## Searching crystals of space group P31m for a wanted minimum direct gap

Which of these 9 crystals of space group P31m has a minimum direct gap of 1.249 eV, within 0.080 eV? I calculated the minimum direct gap one candidate at a time with PBEsol in the unnamed code.

For each candidate, the formation energy from earlier calculations is as follows.

```
candidate	formation energy (eV/atom)
Ga6AsN5	-0.40
Al5InAs6	-0.39
Al5InN6	-1.21
MgCd5SeS5	-0.75
Al5InP6	-0.51
Al5InSb6	-0.11
Mg3Zn2CdTe6	-0.60
Cs3As5O9	-1.47
Zn5CdTe6	-0.39
```

Past results on crystals of space group P31m point one way. A higher formation energy usually comes with a smaller minimum direct gap, and that helps decide what to try.

1. First candidate: Ga6AsN5. Its minimum direct gap comes out at 0.981 eV.
2. That's too low, so next is a crystal with a lower formation energy: Mg3Zn2CdTe6, at -0.60 eV/atom. It gives 1.295 eV.

That matches the target of 1.249 eV, and the search is done after two runs.